Searching among crystals with the wurtzite structure for a given minimum optical phonon frequency

Among 10 crystals with the wurtzite structure, the aim was to find one with a minimum optical phonon frequency of 93 cm⁻¹, within 8 cm⁻¹. Each candidate was calculated separately with SevenNet-l3i5 in SevenNet. Earlier calculations had given the volume per atom for each candidate, as shown in the following table.

```
candidate  volume per atom (Å³)
AlN                       10.63
GaSb                      29.78
CdS                       26.23
CdTe                      36.40
BN                         5.96
HgTe                      37.01
CdO                       17.11
GaN                       11.73
ZnO                       12.42
InN                       16.11
```

The choice was guided by earlier results for crystals with the wurtzite structure, in which a larger volume per atom was mostly found together with a lower minimum optical phonon frequency.

First, HgTe was calculated, giving a minimum optical phonon frequency of 21 cm⁻¹.

To bring the value up, a candidate with a smaller volume per atom was needed. The choice was GaSb, at 29.78 Å³, and its result was 43 cm⁻¹.

The last two results, joined by a straight line, pointed to a volume per atom of about 13.35 Å³. The next candidate was therefore ZnO, with 12.42 Å³, and it gave 91 cm⁻¹.

This matched the target of 93 cm⁻¹, and the search was stopped.